# In search of the right pressure: the band gap of LiBr (rock salt)

For LiBr (rock salt), I searched for the pressure that sets its band gap to 4.903 eV, within 0.040 eV, using PBE in Quantum ESPRESSO. Only the following settings could be computed: 0, 5, 10 and 15 GPa.

The first calculation, at 10 GPa, comes out at 5.703 eV. Since the value is too high and one run cannot show the direction, I added a run at 15 GPa. It gives 5.716 eV. Wrong direction. On the other side, at 0 GPa, the result is 4.910 eV. That is close enough to the target of 4.903 eV, so the search ends after three runs.

The following table collects each of the runs mentioned so far, from first to last.

| pressure (GPa) | band gap (eV) |
|---|---|
| 10 | 5.703 |
| 15 | 5.716 |
| 0 | 4.910 |